This section follows a search through 11 crystals that contain aluminium for an effective hole mass of 3.423 mₑ, with a tolerance of 0.010 mₑ, where each candidate was calculated in turn with PBEsol in GPAW. Previous calculations supply the minimum direct gap for all candidates, listed in the table that follows.

```
candidate    structure  minimum direct gap (eV)
Al3B3SbP2N3       P31m                      0.5
AlNO4             P2_1                      5.6
Al4GaInAs6        C222                      1.1
Al2PN            P-4m2                      1.7
Al2InSbP2        I-4m2                      0.9
Li2AlGaTe4          Pc                      1.8
Al2InAs3          Imm2                      1.0
Al2In3As2P3         Cm                      0.9
Al3SbAsP          Imm2                      1.1
AlIn4SbP4          I-4                      0.8
Mg2AlTlBr8        Cmmm                      1.7
```

Among crystals that contain aluminium, a larger minimum direct gap has mostly gone along with a larger effective hole mass in earlier results, which served as a guide in this search.

The first calculation, for Al4GaInAs6, gives an effective hole mass of 0.180 mₑ.

Since the result lies below the target, the next candidate has a larger minimum direct gap. It is AlNO4, at 5.6 eV, and it gives 3.423 mₑ.

This is the crystal the search was looking for, so no further candidates were examined.